At which strain along [0001] under uniaxial stress does the density of Sn3N4 (P6_3/m) come to 5.766 g/cm³, within 0.008 g/cm³? I settle this with PET-MAD-S 1.6 calculations in UPET. The protocol allows runs at -3, -1.5, 0, +1.5 and +3 % and at no other settings.

Run 1 is at 0 %. It gives 5.834 g/cm³. The result so far is too high. Since stretching a crystal usually lowers its density, I move to +1.5 %, which gives 5.797 g/cm³. I estimate the target at about +2.8 % with a straight line through the previous two runs. Running at +3 %, the nearest setting, I obtain 5.762 g/cm³. The result lies within the tolerance. I end the search after three runs.